### Matching a target band gap within crystals that contain silver

Which of 9 crystals that contain silver has a band gap of 5.98 eV within 0.05 eV? The band gap is calculated with DD-r2SCANH in the unnamed plane-wave code, one candidate at a time. Prior to these calculations, the structures were relaxed with HSE06. Known values of mean atomic mass for the candidates are given below.

```json
[
  {"candidate": "InAgGeSe4", "structure": "I-4", "mean atomic mass (u)": 87.3},
  {"candidate": "AgGaS2", "structure": "I-42d", "mean atomic mass (u)": 60.4},
  {"candidate": "AlAgS2", "structure": "P3m1", "mean atomic mass (u)": 49.7},
  {"candidate": "LiAgB2Se4", "structure": "I-4", "mean atomic mass (u)": 56.5},
  {"candidate": "LiAgB2Te4", "structure": "I-4", "mean atomic mass (u)": 80.9},
  {"candidate": "AgGaS2", "structure": "P3m1", "mean atomic mass (u)": 60.4},
  {"candidate": "LiAgB2S4", "structure": "I-4", "mean atomic mass (u)": 33.1},
  {"candidate": "Al2GaAg3S6", "structure": "P31m", "mean atomic mass (u)": 53.3},
  {"candidate": "LiAgB2O4", "structure": "I-4", "mean atomic mass (u)": 25.1}
]
```

Among crystals that contain silver, a higher mean atomic mass has mostly gone with a smaller band gap in earlier results. The choice is guided by this. We start with AgGaS2 (I-42d), whose band gap comes out as 2.61 eV. This is too low, so a crystal with a lower mean atomic mass follows: LiAgB2O4 (25.1 u), which gives 5.97 eV. This result is within tolerance of the target, so this is the crystal sought.